### Finding a target mean nearest-neighbour distance among crystals that contain gallium

Among 10 crystals that contain gallium, we look for a mean nearest-neighbour distance of 2.39 Å, to within 0.03 Å, running SCAN in GPAW 26.7.0 for one candidate after another.

Listed below: the known mean atomic mass of all candidates.

```
candidate	structure	mean atomic mass (u)
GaAlP2	P2/m	40
GaAlAs2	P-4m2	62
Ga2PbH2	P-3m1	70
CaGa2	cubic Laves	60
GaAuS2	I-42d	83
GaAlN2	P3m1	31
GaAlSb2	P-4m2	85
AlGa2InAs4	P-4m2	73
GaAlN2	P-4m2	31
Sc2GaN3	P-3m1	34
```

For crystals that contain gallium, a higher mean atomic mass has mostly gone with a larger mean nearest-neighbour distance in earlier results. The choice is guided by that. First up: Sc2GaN3, with a mean nearest-neighbour distance of 2.19 Å. Below target, so the search moves to a higher mean atomic mass: GaAlP2 (P2/m) at 40 u gives 2.30 Å. Since the result falls short of the target, CaGa2 follows, with a higher mean atomic mass of 60 u, and yields 2.94 Å. After three runs, the search ends with no crystal found. The rule behind the search, together with the results obtained, places the wanted mean atomic mass between 40 u and 60 u. None of the remaining untried candidates lies there. Closest: GaAlP2 (P2/m), with 2.30 Å.